YCuSeO (P4/nmm): the share of Se replaced by S that gives a band gap of 2.55 eV within 0.01 eV is sought. Each run uses G0W0@HSE06 in VASP. The crystal structures used here had been relaxed with HSE06. Only 0, 25, 50, 75 and 100 % are open for calculation.

At 0 % the result is 2.39 eV. Starting at an end of the range gave a value that was too low. That leaves settings on one side only. The next run uses 50 % and gives 2.49 eV. Straight-line estimate: 80 %. Next run at 75 %, the nearest available, returns 2.55 eV. Close enough to the target of 2.55 eV. Search finished.

Below is each run from this entry, listed in the order it was made.

```json
[
  {"share replaced (%)": 0, "band gap (eV)": 2.39},
  {"share replaced (%)": 50, "band gap (eV)": 2.49},
  {"share replaced (%)": 75, "band gap (eV)": 2.55}
]
```